Using PET-MAD-S 1.6 in UPET, we look for the strain along [001] under uniaxial stress at which the uniaxial stress of TiSnS4 (Imma) equals 0.382 GPa to within 0.050 GPa. Keep in mind that calculations are available only at -1, -0.5, +0.5 and +1 %, so the answer has to be one of these settings.

A first run at +1 % gives 0.502 GPa. So far the result is too high. Recall that more stretching needs more tensile stress. Following that, we try -0.5 % next and obtain -0.283 GPa. Since -0.5 % and +1 % bracket the target, the next run is at +0.5 %, in between. We obtain 0.238 GPa. No setting meets the tolerance. The target of 0.382 GPa lies between the results for +0.5 % and +1 %, which are neighbouring settings, but neither result is close enough. The closer of the two is +1 %, with 0.502 GPa. A straight line between the two results reaches 0.382 GPa at about +0.77 %.

All runs discussed so far are collected below in the order in which they were made.

```
strain (%),uniaxial stress (GPa)
1,0.502
-0.5,-0.283
0.5,0.238
```